## Tuning the mean nearest-neighbour distance of Si7Sn9 (P3m1) by biaxial strain in the (0001) plane

At which biaxial strain in the (0001) plane does the mean nearest-neighbour distance of Si7Sn9 (P3m1) reach 2.5717 Å, within 0.0010 Å? This is answered here by calculations with GFN1-xTB in tblite. For reference, the available settings are -1.5, -0.75, 0, +0.75 and +1.5 %, and no others.

The search starts at +0.75 %, with a result of 2.5902 Å. The current value is too high. From physics, stretching a crystal usually moves its atoms apart, so the search steps to 0 %. This gives 2.5837 Å. A straight line through the last two runs reaches the target at about -1.38 %. The nearest available setting is -1.5 %, which gives 2.5718 Å. The search is complete: -1.5 % gives 2.5718 Å, within the tolerance.